The question is at which biaxial strain in the (0001) plane the in-plane stress of Si3N4 (P31c) reaches 7.579 GPa, within 1.000 GPa. I answered it with PBE calculations in VASP. Settings other than -3, -1.5, +1.5 and +3 % cannot be run.

I started at +3 %, which gives 13.371 GPa. The value so far is too high. Since more stretching needs more tensile stress, the next run was -1.5 %, which gave -7.217 GPa. A linear estimate through the last two runs gives about +1.7 %. +1.5 % is the nearest setting there, with 6.887 GPa. This lies within the tolerance of the target, which ends the search.